Goal: pick, from 12 crystals that contain oxygen, a crystal with a density of 7.141 g/cm³ within 0.100 g/cm³. The density comes from MACE-MPA-0 runs in MACE, one candidate at a time. The mean atomic mass is known beforehand for each candidate:

```
candidate,mean atomic mass (u)
LaWO4 (Cmmm),64.5
Yb3SnO (Pm-3m),130.8
GeSnO3 (C2/c),47.9
CaZrMoO6 (P312),35.9
BaSrCaMgSn2O8 (P3m1),46.8
InNiO3 (P6_3/mmc),44.3
MgV4Mn3O12 (Im-3),29.2
LiCdPO4 (I-4),30.6
Na4TiSnO6 (C2),29.5
ZrHfGe2O6 (P4/mmm),51.1
Ba2TaFeO6 (P4/mmm),60.7
Al4SiO8 (C2/m),20.3
```

Earlier results show a trend within crystals that contain oxygen. A higher mean atomic mass mostly comes with a higher density, which points to the next candidate.

We start with Al4SiO8, which gives 3.441 g/cm³. Below target. Next comes LaWO4, with a higher mean atomic mass (64.5 u), and the result is 7.117 g/cm³. This crystal fits the target of 7.141 g/cm³, and the search stops here.